Finding the pressure that gives Pb3As4P2Cl4 (P3m1) its wanted lattice parameter a

For Pb3As4P2Cl4 (P3m1), we search for the pressure that brings the lattice parameter a to 6.403 Å, within 0.010 Å. Each run uses rev-vdW-DF2 in VASP 6.6.1. Only the settings 0, 2, 4 and 6 GPa are available for a run, and the search stays within them.

A first run at 4 GPa returns 6.191 Å. The current result is too low. Since pressure usually shortens the lattice parameters, the next run moves to 2 GPa, which gives 6.284 Å.

From a straight line through the last two points, the target lies at about -0.6 GPa. The nearest setting, 0 GPa, gives 6.407 Å. This meets the target of 6.403 Å within the tolerance, after three runs in total.